We look for the pressure that gives In3TeSeS (Cm) a minimum direct gap of 0.764 eV, within 0.010 eV, using r2SCAN+D3(BJ) calculations in VASP 6.6.1. The available runs cover 0, 1.5, 3 and 4.5 GPa and nothing in between.

The search opens at 0 GPa, where the result is 0.907 eV. The search began at one boundary of the settings, where the value proved too high. Moving to the only side left, it tries 3 GPa and finds 0.717 eV.

One result at 0 GPa lies on one side of the target and one at 3 GPa on the other, so we run at 1.5 GPa in between and obtain 0.767 eV. With the target reached within the tolerance, no further runs are needed. In total the search took three runs. An interpolation between the runs places exactly 0.764 eV near 1.59 GPa.